The aim is to identify, among 11 crystals of space group Amm2 that contain nitrogen, one with a band gap of 1.77 eV (within 0.07 eV), calculating candidates one after another with LDA in SIESTA. Structural relaxation had been carried out separately with PBE+D3(BJ), prior to the calculations reported here.

Each candidate's mean atomic mass, known before the search, is shown below.

| candidate | mean atomic mass (u) |
|---|---|
| ScAl2BN4 | 20.7 |
| GaB5As2N4 | 27.5 |
| Al2InB3N6 | 23.8 |
| In2B4P3N3 | 34.0 |
| Al2GaB3N6 | 20.0 |
| B2SbN | 39.3 |
| Al2InBN4 | 29.5 |
| GaB5P2N4 | 20.1 |
| ScAl2B3N6 | 17.9 |
| GaB5Sb2N4 | 35.3 |
| YAl2BN4 | 26.2 |

Since, for crystals of space group Amm2 that contain nitrogen, a higher mean atomic mass has mostly been found together with a smaller band gap, this trend served as a guide for the choice.

First in line is YAl2BN4, yielding 0.00 eV. Since the value falls short, a candidate with a lower mean atomic mass comes next. That is ScAl2B3N6 (17.9 u), which gives 1.72 eV. This crystal is therefore the one sought, and the search ends here.